### Searching crystals that contain tantalum for a target shear modulus

This part of the data set looks for a crystal among 13 crystals that contain tantalum whose shear modulus is 122.36 GPa, to within 5.00 GPa. Candidates are calculated one after the other with PET-OMat-S in UPET 0.3.1. The following table lists the candidates together with their formation energy, which earlier calculations had already provided.

| candidate | structure | formation energy (eV/atom) |
|---|---|---|
| Ti2Ta2CN | Cmm2 | -0.88 |
| TiTaAl6 | C2/m | -0.36 |
| TaNbW2Si5 | Cm | -0.26 |
| TiTaV2Si8 | C222 | -0.49 |
| TiTaVB3 | Imm2 | -0.48 |
| Ta2NbN3 | P-3m1 | -0.96 |
| Ta3NbAl8 | P3m1 | -0.22 |
| TaC | P6_3mc | -0.10 |
| TaC | rock salt | -0.64 |
| TiTa2VGe4 | P2/m | -0.06 |
| TaMnB2 | Amm2 | -0.58 |
| TiTa3N2 | P3m1 | -1.00 |
| TaNb2W5C6 | Pm | -0.18 |

For crystals that contain tantalum, earlier results show that the formation energy and the shear modulus mostly move in opposite directions, with a higher formation energy usually meaning a lower shear modulus. This pattern guided which candidates were tried.

A first calculation, for TaC (rock salt), returns 178.57 GPa. Since the value lies above the target, the search moves to a higher formation energy and takes TaNbW2Si5 (-0.26 eV/atom), which yields 112.73 GPa. The last two results, joined by a straight line, point to a formation energy of about -0.32 eV/atom. Since TiTaAl6 comes nearest among those left, with -0.36 eV/atom, it is calculated next and gives 83.54 GPa. With TiTaAl6, the result moved the wrong way despite the rule of thumb, so other factors besides the formation energy play a part. The search is continued. Since the value lies below the target, the search moves to a lower formation energy and takes TaMnB2 (-0.58 eV/atom), which yields 176.11 GPa. A linear estimate from the last two results suggests a formation energy of about -0.45 eV/atom. Among the crystals not yet calculated, TiTaVB3 is the closest, at -0.48 eV/atom, and its result is 107.13 GPa. Drawing a straight line through the two most recent results places the target near a formation energy of -0.50 eV/atom. The nearest remaining candidate is TiTaV2Si8 (-0.49 eV/atom), which yields 121.13 GPa. This crystal is therefore the one the search was looking for, found after six runs.